**Locating a required density among crystals of space group Imm2**

Among 12 crystals of space group Imm2, a crystal with a density of 2.953 g/cm³, within 0.100 g/cm³, is sought. Candidates are calculated one after another with SevenNet-l3i5, using SevenNet 0.13.0. For all candidates, the mean atomic mass is available beforehand, as listed below.

```
candidate	mean atomic mass (u)
Ga5Sb2As2P	77.30
NbVO4	34.64
Si4GeSn	50.61
Al2Ga2InP5	46.31
Zn5TeSe3S	72.35
Si2Ge2PbC	70.11
Al2In3Sb3As2	91.35
NaLiC2	13.49
AlB2PN2	17.93
SrAl2In2	74.24
In5Ni6Pd	86.06
In3As2N	84.72
```

Among crystals of space group Imm2, earlier results indicate that a higher mean atomic mass mostly goes with a higher density. The search uses this as a guide.

1. The search starts with Zn5TeSe3S, for which the calculation gives 4.993 g/cm³.
2. The result lies above the target. Moving to a lower mean atomic mass, the next candidate is Al2Ga2InP5 (46.31 u), which gives 3.526 g/cm³.
3. From the last two results, a straight line gives a mean atomic mass of about 36.14 u as the estimate for the target. The candidate closest to it among those remaining is NbVO4 (34.64 u), for which the calculation gives 3.017 g/cm³.

This lies within the tolerance, and the crystal is accordingly the one being looked for.